**WMoTe4 (single layer): effective electron mass as a function of biaxial strain in its plane**

Which biaxial strain in its plane gives WMoTe4 (single layer) an effective electron mass of 0.473 mₑ? The tolerance is 0.004 mₑ. Runs with PW91 in GPAW 26.7.0 settle this. Only the settings -0.8, 0, +0.8 and +1.6 % are available for runs.

Starting at 0 % gives a value of 0.423 mₑ.
This is too low. One run does not show which way to go. A second run at +0.8 % gives 0.402 mₑ.
The search went the wrong way. Going to the other side, at -0.8 %, gives 0.472 mₑ.
This lies within the tolerance, and the search ends.